The question is at what pressure the density of InCu2 (P6_3/mmc) equals 8.98 g/cm³, give or take 0.03 g/cm³. Each run is an r2SCAN calculation in VASP. The choice is limited to 0, 2.5, 5 and 7.5 GPa. Settings in between can't be run.

The first run, at 2.5 GPa, gives 9.16 g/cm³.
The value so far is too high. Since pressure raises the density, the next setting to try is 0 GPa. It gives 8.98 g/cm³.
Good enough. The search is finished.